Crystals that contain barium: screening by band gap

9 crystals that contain barium. Looking for a band gap of 3.31 eV (within 0.10 eV). One calculation per candidate, PBEsol in CP2K 2026.2. Each candidate's mean atomic mass is already available. Here it is.

| candidate | structure | mean atomic mass (u) |
|---|---|---|
| BaLiF3 | cubic perovskite | 40.25 |
| BaCd2P2 | P-3m1 | 84.82 |
| BaSrHfSnO6 | P4_2/mmc | 61.81 |
| Ba2CuTeSe6 | I4/m | 93.96 |
| Ba2SrCdSiGe4 | Cm | 88.14 |
| Ba2ZnWSe6 | Fm-3m | 99.77 |
| BaAl2SnO6 | I-42m | 40.60 |
| Ba2CdHgO4 | Pmn2_1 | 81.46 |
| BaSrNb2O6 | P4/mmm | 50.68 |

We pick using a trend seen before in crystals that contain barium. Those with a higher mean atomic mass mostly have a smaller band gap. The trend is not assumed beyond crystals that contain barium. Began with BaLiF3, which gives 6.57 eV. The value is too high. With a higher mean atomic mass of 81.46 u, Ba2CdHgO4 is next and gives 0.55 eV. From the last two results, a straight line points to a mean atomic mass of about 62.57 u. Ran BaSrHfSnO6 (61.81 u): 3.36 eV. This is the one. We stop here.